The target is a Debye temperature of 568 K, with a tolerance of 10 K, and the candidates are 8 crystals of two elements. Their Debye temperature is calculated individually with rev-vdW-DF2 in VASP 6.6.1.

For all candidates the mean atomic mass is available in advance. It is listed below.

<table>
<tr><th>candidate</th><th>structure</th><th>mean atomic mass (u)</th></tr>
<tr><td>Pd3Pt</td><td>Cu3Au type</td><td>129</td></tr>
<tr><td>HfN</td><td>rock salt</td><td>96</td></tr>
<tr><td>SiC</td><td>zinc blende</td><td>20</td></tr>
<tr><td>CuTe</td><td>NiAs type</td><td>96</td></tr>
<tr><td>SnSe</td><td>NiAs type</td><td>99</td></tr>
<tr><td>SnSe</td><td>rock salt</td><td>99</td></tr>
<tr><td>ZnO</td><td>P4_2/mnm</td><td>41</td></tr>
<tr><td>WO3</td><td>P6/mmm</td><td>58</td></tr>
</table>

Within crystals of two elements, those with a higher mean atomic mass have in earlier results mostly shown a lower Debye temperature. The next candidate is chosen with this in mind.

1. For CuTe, the first candidate, the calculation gives 192 K.
2. The value lies below the target. Choosing a lower mean atomic mass, the next candidate is WO3 at 58 u, giving 562 K.

This crystal is therefore the one sought, and the search ends.